For MgZnO2 (P3m1), the share of Mg replaced by Cd is varied until the Debye temperature comes to 401 K within 10 K, with each run calculated by SevenNet-0 in SevenNet 0.13.0. We can run the calculations at 0, 33.3, 66.7 and 100 %, and at no other settings.

A first run at 100 % comes out at 284 K. Too low at the extreme setting means the remaining settings are all on one side. The next run uses 66.7 % and returns 335 K. A straight line through the last two runs reaches the target at about 24 %. The nearest available setting is 33.3 %, which gives 398 K. Here the result falls within the tolerance around the target 401 K, and the search ends.